Screening crystals that contain hafnium for a given density

Using SevenNet with SevenNet-l3i5, we calculate the density of 10 crystals that contain hafnium one at a time until one comes within 0.1 g/cm³ of 5.4 g/cm³. The mean atomic mass is already known for each candidate and is listed below.

| candidate | structure | mean atomic mass (u) |
|---|---|---|
| HfWO5 | Cc | 63.2 |
| Y2ZrHfO7 | Imma | 50.9 |
| SrHfTiPbO6 | Pmm2 | 61.7 |
| Hf3SnS8 | I-42m | 75.9 |
| Hf2Nb2Si3Ge | Pm | 87.5 |
| HfTi2WO8 | Imm2 | 48.8 |
| Sr2HfO4 | Pbam | 59.7 |
| HfSnPb2O6 | R3m | 80.8 |
| Y2Hf2InN5 | R-3m | 72.0 |
| CaSc2HfO6 | R32 | 40.4 |

Looking at earlier results for crystals that contain hafnium, a higher mean atomic mass usually comes with a higher density. The search makes use of this.

First up is HfTi2WO8, which gives 7.0 g/cm³. With the result above the target, we try CaSc2HfO6, whose mean atomic mass of 40.4 u is lower. Its result is 5.4 g/cm³. That makes it the crystal the search was after, and it ends after two runs.